Runs with PET-OMAD-S in UPET determine the strain along [1-100] under uniaxial stress at which Si3Sb4 (P6_3/m) has a transverse strain of 1.00 %, within 0.10 %. Runs are possible at -3, -1.5, +1.5 and +3 % only.

A first run at +3 % returns -1.10 %. So far the result is too low, and a crystal that is stretched in one direction usually shrinks across it. The next run therefore uses +1.5 % and yields -0.56 %.

A linear estimate from the last two runs puts the target near -2.8 %. The run at -3 %, the closest setting available, gives 1.07 %. The search stops at -3 %, which gives 1.07 % and so meets the target. It needed three runs.